Which of 13 crystals that contain iron has a net spin moment per atom of 0.51 μB, within 0.06 μB? To find out, the net spin moment per atom is calculated with SCAN in GPAW, one candidate at a time. Before these calculations, the crystal structures had been relaxed with a different method, PBEsol.

Earlier calculations already provide the density of states near the Fermi level of each candidate, listed in the table below.

| candidate | structure | DOS within 0.2 eV of the Fermi level (states/eV per atom) |
|---|---|---|
| Fe2Pd | I4/mmm | 0.8 |
| Fe3Sn | Fm-3m | 0.8 |
| FePd | P4/mmm | 0.6 |
| Fe3Ni | Cu3Au type | 0.9 |
| FePt | CsCl type | 1.0 |
| FeNi | R-3m | 0.8 |
| Ba2FeMoO6 | Fm-3m | 0.2 |
| FePd | CsCl type | 1.0 |
| Fe2TeC | Pmc2_1 | 0.4 |
| FePd | R-3m | 0.8 |
| Sr2FeCuO6 | Fm-3m | 0.3 |
| FeO | rock salt | 0.6 |
| MnAlFePt | F-43m | 0.6 |

In earlier calculations on crystals that contain iron, a higher density of states near the Fermi level has mostly been accompanied by a larger net spin moment per atom, which gives the search a sensible direction.

The first candidate is Fe2Pd, and its net spin moment per atom comes out at 2.07 μB.

Since the value is above the target, the search moves to a crystal with a lower density of states near the Fermi level, namely Ba2FeMoO6 (0.2 states/eV per atom), which gives 0.40 μB.

Since the value is below the target, the search moves to a crystal with a higher density of states near the Fermi level, namely Sr2FeCuO6 (0.3 states/eV per atom), which gives 0.49 μB.

With that, the target of 0.51 μB is met within the tolerance, and the search has found its crystal after three runs.